### Finding the biaxial strain in the (0001) plane that gives SrAu2 (P6/mmm) a chosen mean nearest-neighbour distance

Which biaxial strain in the (0001) plane brings the mean nearest-neighbour distance of SrAu2 (P6/mmm) to 2.9331 Å, give or take 0.0020 Å? Runs with r2SCAN in VASP settle it. The available runs cover -1.5, -1, -0.5 and 0 % and nothing in between.

We start at 0 % and obtain 2.9545 Å. It is known that stretching a crystal usually moves its atoms apart. With the current value too high, the search moves to -0.5 % and obtains 2.9437 Å. Treating the change between the last two runs as linear, we expect the target near -0.99 %. The run at -1 %, the nearest available, gives 2.9334 Å. This lies close enough to the target to end the search.